The search seeks, among 13 films with (110) faces that contain oxygen, one with a work function of 6.0 eV to within 0.1 eV, calculating each candidate in turn with r2SCAN in the unnamed plane-wave code. The mean nearest-neighbour distance of each candidate, known from earlier calculations, is listed below.

```
candidate       crystal structure                     film  mean nearest-neighbour distance (Å)
ZrTi2N2O(110)                I4mm                    4.4 Å                               2.1003
Hf2SeO3(110)                    –  11 Å, Se at the surface                               2.1226
AuO(110)                   P2_1/c                   10.9 Å                               2.0101
VO2(110)                 P4_2/mnm                    9.6 Å                               1.8470
Ag2O3(110)                   Fdd2                    4.0 Å                               1.9845
WO2(110)                 P4_2/mnm                   10.5 Å                               1.9419
Ba2FeBiO6(110)              Fm-3m                   11.7 Å                               2.0614
NbRuO2(110)                     –   8 Å, Ru at the surface                               2.0175
IrO2(110)                  rutile                    9.6 Å                               1.9501
MnZn2CdO4(110)                  –   9 Å, Mn at the surface                               2.1132
HfO2(110)                P4_2/mnm                    3.5 Å                               2.0429
NbO(110)                    Pm-3m                   13.8 Å                               2.0779
Ti4CO(110)                 I4_1md                    9.9 Å                               2.0669
```

Candidates are selected according to a trend among films with (110) faces that contain oxygen: earlier results show that a larger mean nearest-neighbour distance mostly goes with a smaller work function.

Ba2FeBiO6(110) is taken first and gives 4.8 eV. Since the value is too low, Ag2O3(110) follows, with its smaller mean nearest-neighbour distance of 1.9845 Å. The result is 6.3 eV. The last two results, joined by a straight line, point to a mean nearest-neighbour distance near 1.9999 Å. Among those left, AuO(110) at 2.0101 Å is closest, and it gives 6.4 eV. With AuO(110) the result moved away from the target, so mean nearest-neighbour distance is an imperfect guide. To lower the result, HfO2(110), with a larger mean nearest-neighbour distance of 2.0429 Å, is calculated next: 5.9 eV. This crystal meets the criterion, and the search concludes after four runs.